We look for the biaxial strain in the (001) plane at which ZnGa2CdCu2S6 (P1) has a strain normal to the plane of -0.936 %. A difference of 0.200 % is allowed. The runs use r2SCAN+D3(BJ) in the unnamed plane-wave code. Only a fixed set of settings can be used. These are -2.4, -1.2, +1.2 and +2.4 %.

The first setting is +2.4 %. It gives -1.607 %.

So far the result is too low. Because a crystal that is stretched in a plane usually gets thinner across it, the next setting is +1.2 %. It gives -0.825 %.

This is close enough to -0.936 %. The search ends after two runs.

By interpolation, the setting for exactly -0.936 % is about +1.37 %.